For TaNbN2 (P31m), we vary the share of Nb replaced by V until the density matches 11.098 g/cm³ to within 0.030 g/cm³, calculated with PET-OMAD-S in UPET 0.3.1. Runs can be carried out only at 0, 33.3, 66.7 and 100 %, with no intermediate settings.

The search begins at 33.3 %, with a result of 10.874 g/cm³. This is too low, and one run does not show which direction raises it. A second run at 100 % gives 10.564 g/cm³. Since the value moved away from the target, the search turns to 0 %, which returns 11.112 g/cm³. This lies within the tolerance, and the search ends after three runs. Between the runs, the exact value of 11.098 g/cm³ corresponds to about 2.0 %.

The table below summarizes every run in chronological order.

| share replaced (%) | density (g/cm³) |
|---|---|
| 33.3 | 10.874 |
| 100 | 10.564 |
| 0 | 11.112 |